Which of 13 crystals that contain gold has a mean nearest-neighbour distance of 2.3275 Å, within 0.0300 Å? To answer this, we calculate the mean nearest-neighbour distance of one candidate after another with PBEsol in VASP 6.6.1. The table below gives the mean atomic mass of every candidate, which is known beforehand.

```
candidate     structure  mean atomic mass (u)
Au3Pb        Cu3Au type                 199.5
In3Co4Au          P-6m2                  97.1
CoAuSb4            P2/m                 123.8
CuAgAu4Sn6         P3m1                 139.3
BaInAuAs2          P3m1                 119.8
Ga4AgAu          Pmn2_1                  97.3
MgAuPt4             P-6                 166.9
NaAuO2             Cmcm                  63.0
AuPdSn2           P-3m1                 135.2
V6FeAu             Pm-3                  69.8
Au3PS3              R3c                 102.6
Zr2AlAuO6          Pmm2                  50.2
Cd3Au9Sn2Pb          R3                 170.3
```

Since earlier results for crystals that contain gold show that a higher mean atomic mass mostly accompanies a larger mean nearest-neighbour distance, we let the mean atomic mass guide the choice.

For Ga4AgAu, the first candidate, the mean nearest-neighbour distance is found to be 2.6404 Å.

Too high a value calls for a lower mean atomic mass. The next candidate is Zr2AlAuO6, at 50.2 u, and it yields 1.9046 Å.

A straight line through the last two results puts the target at a mean atomic mass of about 77.3 u. Of the remaining candidates, V6FeAu comes nearest (69.8 u), and it gives 2.3440 Å.

The result matches the target of 2.3275 Å within the tolerance, so this is the crystal we were looking for.